Which of 13 crystals that contain boron has an effective hole mass of 0.388 mₑ, within 0.050 mₑ? We calculate the effective hole mass of one candidate at a time with r2SCAN in VASP. Before these calculations, PBEsol relaxes the crystal structures.

The following table collects the minimum direct gap of each candidate, as known from earlier calculations.

```
candidate         minimum direct gap (eV)
AlInBN3 (P3m1)                        1.3
ScBN2 (P3m1)                          2.4
Al3Ga2BN6 (Cm)                        3.6
AlBSbAs (R3m)                         1.5
Sc2InBN4 (R-3m)                       2.4
B2PN (R3m)                            1.5
Y2Al3BN6 (Cm)                         2.7
In2BP3 (I-4m2)                        0.5
BPS4 (I-4)                            2.7
InBN2 (R3m)                           1.1
Sc2InBN4 (P2/m)                       1.6
AlB2Sb2As (P3m1)                      1.5
LaB2ClO4 (P-1)                        5.3
```

Among crystals that contain boron, a larger minimum direct gap mostly goes with a larger effective hole mass, according to earlier results. The search uses this to pick its next candidate.

For Sc2InBN4 (R-3m), the first candidate, the calculation returns 0.736 mₑ.

That is too high, so we pick a crystal with a smaller minimum direct gap: Sc2InBN4 (P2/m), with 1.6 eV. It gives 0.680 mₑ.

Too high. We turn to InBN2, whose minimum direct gap is smaller at 1.1 eV, and obtain 0.382 mₑ.

With that, the search finds its crystal and ends.